# Adjusting pressure to reach a target mean nearest-neighbour distance in Mg2C3 (Pnnm)

Calculations at the PET-OMat-S level in UPET are used here to find at which pressure the mean nearest-neighbour distance of Mg2C3 (Pnnm) equals 1.6454 Å, within 0.0020 Å. We can run the calculations at 0, 3, 6 and 12 GPa, and at no other settings.

A first run at 3 GPa comes out at 1.6717 Å.

At present the value is too high. Physics tells us that pressure usually brings the atoms closer together, so 12 GPa comes next. Its result is 1.6461 Å. This lies within the tolerance, so the search ends here.